Using UPET 0.3.1 with PET-OMat-S, we change the share of Zn replaced by Cd for Zn5Te2Se2S (Cm) until its lattice parameter a lies within 0.050 Å of 14.541 Å. Runs can be done only at 0, 20, 60, 80 and 100 %.

At 60 %, the first result is 14.221 Å. The result is below the target, and the direction to move is not yet known. A run at 20 % gives 13.991 Å.

That moved away from the target. We switch to the other side, 80 %, and get 14.515 Å. That meets the target 14.541 Å within the tolerance. Search complete after three runs.